Setting the distance to the site's neighbours of NiO (rock salt) through the share of Ni replaced by Au

Which share of Ni replaced by Au brings the distance to the site's neighbours of NiO (rock salt) to 2.2876 Å within 0.0070 Å? PET-OMat-S runs in UPET decide it. Only 0, 3.7, 6.25 and 12.5 % are available as settings.

Start at 6.25 %, giving 2.2746 Å.

The value is below target. One run does not show which way to go, so 3.7 % is tried next, giving 2.2724 Å.

Wrong way. Going to the other side, at 12.5 %: 2.2922 Å.

This is within tolerance, and the search ends after three runs.

An interpolation between runs puts exactly 2.2876 Å at about 10.87 %.

All runs above are tabulated here in order of execution.

```
share replaced (%)  mean distance to neighbours (Å)
6.25                                         2.2746
3.7                                          2.2724
12.5                                         2.2922
```